This search finds the biaxial strain in the (001) plane that brings the band gap of ZrSi2GeO8 (I-4) to 2.26 eV, with a tolerance of 0.02 eV. All runs were done with PBEsol in VASP. Only the settings -0.75, 0, +0.75 and +1.5 % can be used here, so any value in between has to be judged from these runs.

We start at 0 %. This gives 2.42 eV. Since the value is too high and one run says nothing about direction, we add a run at -0.75 %, which yields 2.57 eV. Fitting a straight line to the last two runs gives about +0.80 %. The nearest available setting, +0.75 %, yields 2.27 eV. This is acceptably close to the target of 2.26 eV, so the search is complete.